For MnZnAlCu (P4mm), the maximum atomic spin moment depends on pressure. The aim is a value of 2.56 μB, within 0.02 μB. The calculations are done with PBE in SIESTA 5.4.2. The settings at which a calculation may be performed are restricted to 0, 4, 8 and 12 GPa.

A first calculation at 0 GPa gives 2.69 μB.

The first run used a setting at one end of the range. Its result was too high. Only settings on one side remain. The next run uses 4 GPa. It gives 2.56 μB.

The target is met within the tolerance. That ends the search after two runs.